### Which share of Ge replaced by Si gives ZnGeN2 (Pna2_1) the required mean nearest-neighbour distance

We search for the share of Ge replaced by Si that brings the mean nearest-neighbour distance of ZnGeN2 (Pna2_1) to 1.814 Å within 0.004 Å, using PET-MAD-S 1.6 in UPET. The setup permits calculations at 0, 25, 50, 75 and 100 % and at no other settings.

The search begins at 50 %, which gives 1.830 Å. The value exceeds the target. A single run gives no direction, so we try 0 % next and get 1.898 Å. The change goes the wrong way. The next run, at 75 % on the other side, gives 1.821 Å. The step helps but does not reach the target. The next run, at 100 %, gives 1.812 Å. That meets the target of 1.814 Å within the tolerance, and the search stops. Interpolating between the runs, exactly 1.814 Å would occur at about 94.4 %.